# Strain along [010] under uniaxial stress needed for a given transverse strain in Fe5CoNiPt (P4/mmm)

Calculations with PBEsol, run in GPAW 26.7.0, were used to find the strain along [010] under uniaxial stress that brings the transverse strain of Fe5CoNiPt (P4/mmm) to −0.58 %, allowing a deviation of 0.07 %. Calculations for this entry are available only at -1.6, -0.8, +0.8 and +1.6 %.

The opening run is made at +0.8 % and comes out at −0.36 %.

So far the result is too high. It is known that a crystal that is stretched in one direction usually shrinks across it, so +1.6 % is the natural next step, and it gives −0.72 %.

The search ends without a setting inside the tolerance. The target of −0.58 % lies between the results for +0.8 % and +1.6 %, which are neighbours among the available settings, but both miss it. The closest is +1.6 %, with −0.72 %. Interpolating linearly between them places the target at roughly +1.29 %.